# Choice of biaxial strain in the (10-10) plane to reach a specified density for La (hcp)

The question addressed here is which biaxial strain in the (10-10) plane gives La (hcp) a density of 6.209 g/cm³, to within 0.009 g/cm³. Runs are carried out with r2SCAN in the unnamed code. It should be borne in mind that the workflow permits runs at -2.25, -1.5, -0.75 and 0 % alone.

A first calculation at 0 % returns 6.083 g/cm³. The value so far is too low. Since stretching a crystal usually lowers its density, the next setting lies on the side this indicates, and -0.75 % gives 6.141 g/cm³.

A straight line through the last two runs reaches the target at about -1.63 %. The nearest available setting is -1.5 %, which gives 6.203 g/cm³. This is within tolerance of the target, so the search ends here.